The task here is to find the biaxial strain in the (010) plane that brings the effective hole mass of Bi2Sb2Te3S3 (Cm) to 0.198 mₑ, with a tolerance of 0.006 mₑ. The answer comes from calculations with PBE+D3(BJ) using Quantum ESPRESSO 7.5. Calculations are available only at the following settings: -2, -1, 0, +1 and +2 %.

The search begins at -2 %, where the result is 0.124 mₑ. Since the first run already sat at one end of the range of settings and its value was too low, the remaining candidates all lie on one side of it. Of these, -1 % comes next, and it gives 0.142 mₑ.

If we draw a straight line through the last two results, it meets the target near +2.1 %. We run at +2 %, the closest setting available, and obtain 0.249 mₑ. A linear estimate from the last two runs puts the target at about +0.6 %. The nearest setting we can use is +1 %, and it gives 0.201 mₑ. This lies close enough to the target, and we stop here.

For reference, the runs described above are collected in the following table, in the order they were carried out.

```
strain (%)  hole mass (mₑ)
-2                   0.124
-1                   0.142
2                    0.249
1                    0.201
```